## Finding a crystal of the required elastic constant C11 among crystals that contain zirconium

Runs with LDA in GPAW are made on 10 crystals that contain zirconium, one candidate at a time, to find one with an elastic constant C11 of 335.1 GPa to within 20.0 GPa.

The mean nearest-neighbour distance of each candidate is known from earlier calculations:

```
candidate     structure  mean nearest-neighbour distance (Å)
Sr2ZrPbO6        P4/mmm                                 2.21
ZrGe          rock salt                                 2.68
ZrVC2            P4/mmm                                 2.17
ZrC           rock salt                                 2.32
ZrZnAg2         Heusler                                 2.78
ZrPtGe     half-Heusler                                 2.63
Ca2ZrPbO6        P4/mmm                                 2.20
LiZrSiP          P4/nmm                                 2.52
ZrSeS              P3m1                                 2.57
ZrPI               P3m1                                 2.66
```

Earlier results for crystals that contain zirconium show that those with a larger mean nearest-neighbour distance mostly have a lower elastic constant C11, which guides the choice here.

1. First up is ZrZnAg2, which gives 149.1 GPa.
2. Below target, hence a candidate with a smaller mean nearest-neighbour distance: LiZrSiP, with 2.52 Å, giving 251.8 GPa.
3. On a straight line through the last two results, the target would lie at a mean nearest-neighbour distance of roughly 2.31 Å. Among the remaining candidates ZrC comes closest, with 2.32 Å. It gives 528.9 GPa.

Search ended with nothing in range. To reach 335.1 GPa, the crystal would need a mean nearest-neighbour distance somewhere between 2.32 Å and 2.52 Å, judging by the results so far and the rule we have followed. No untried candidate falls there. Best result: 251.8 GPa, for LiZrSiP.